This page records a search among 9 crystals of the Cu3Au type for a maximum atomic spin moment of 3.243 μB (tolerance 0.100 μB). Calculations were done one by one with PBEsol in FLEUR. Structure relaxation was done earlier with PBE, and I kept those structures here. For each candidate, the density of states near the Fermi level from earlier calculations is as follows.

| candidate | DOS within 0.2 eV of the Fermi level (states/eV per atom) |
|---|---|
| Co3Ru | 1.60 |
| Ni3Pd | 1.72 |
| Co3Rh | 1.34 |
| FePt3 | 1.13 |
| NiPt3 | 1.68 |
| Fe3Pd | 1.13 |
| Fe3Pt | 1.13 |
| Fe3Ni | 1.26 |
| MnNi3 | 1.07 |

Earlier results for crystals of the Cu3Au type show that those with a higher density of states near the Fermi level mostly have a smaller maximum atomic spin moment. I used this to guide the choice.

The search starts at Fe3Ni, whose maximum atomic spin moment is 2.548 μB. Below the target, so I went to a lower density of states near the Fermi level. MnNi3 (1.07 states/eV per atom) gives 3.149 μB. This crystal is the match, and the search is finished after two runs.